Search over biaxial strain in the (001) plane for a prescribed volume per atom of MgGa4CdO8 (F-43m)

The biaxial strain in the (001) plane is varied until the volume per atom of MgGa4CdO8 (F-43m) equals 11.497 Å³ to within 0.010 Å³. Each run is a calculation with GFN1-xTB in tblite 0.8.0. The set of admissible settings is restricted to -2, -1, 0, +1 and +2 %.

At 0 %, the starting point, the calculation returns 11.576 Å³. With the value too high, the relation that stretching a crystal usually gives it more volume determines the side on which to continue. The run at −1 % returns 11.502 Å³. This value agrees with the target of 11.497 Å³ within the tolerance, so no further run is required.